# Searching crystals of space group Pmm2 for a wanted Debye temperature

Among 13 crystals of space group Pmm2, we look for a Debye temperature of 322.88 K. A deviation of up to 10.00 K is accepted. Candidates are calculated one by one with r2SCAN, using the unnamed code.

Each candidate's volume per atom has been calculated before. The values are listed below.

| candidate | volume per atom (Å³) |
|---|---|
| GaInAsP | 24.173 |
| Al5InAs6 | 23.704 |
| Al5InP6 | 21.320 |
| TaMoC2 | 10.907 |
| Ga6Sb3AsP2 | 24.753 |
| TiAl3 | 15.951 |
| TaNbCN | 11.140 |
| MgCdSeS | 25.694 |
| NbV5CoRh | 13.523 |
| CuIrW2 | 14.360 |
| AlGa3Bi3P | 28.726 |
| AlTlAsP | 24.975 |
| AlInAsP | 24.184 |

Earlier results for crystals of space group Pmm2 show that a larger volume per atom mostly goes with a lower Debye temperature. This guides the choice.

First candidate: NbV5CoRh. Result: 515.03 K. Above the target. Next candidate: Al5InAs6, with a larger volume per atom of 23.704 Å³. Result: 368.85 K. A straight line through the last two results puts the target at a volume per atom of about 26.906 Å³. Of the remaining candidates, MgCdSeS comes nearest (25.694 Å³). It gives 237.44 K. From a straight line through the two most recent points, a volume per atom of about 24.400 Å³ is expected to meet the target. Among those left, AlInAsP (24.184 Å³) is nearest, and its result is 345.53 K. A straight line through the last two results reaches the target at a volume per atom near 24.500 Å³. The closest candidate still left is Ga6Sb3AsP2 (24.753 Å³), which gives 323.38 K. So the search ends with this crystal, close enough to 322.88 K.